Goal: find the pressure at which the lattice parameter c of Al4In3As4P3 (R3m) reaches 69.5774 Å, within 0.0600 Å. Calculations with PBEsol in VASP are used to answer this. Of all possible settings, only 0, 1.5, 3 and 4.5 GPa can be used in a run.

Starting point 0 GPa yields 70.0303 Å. Result too high at this point. It is known that pressure usually shortens the lattice parameters. Following that, 3 GPa was tried and gave 69.1408 Å. From the last two runs, a linear estimate gives roughly 1.5 GPa. The closest setting that can be run is 1.5 GPa, and it yields 69.5604 Å. Close enough to 69.5774 Å. Done after three runs.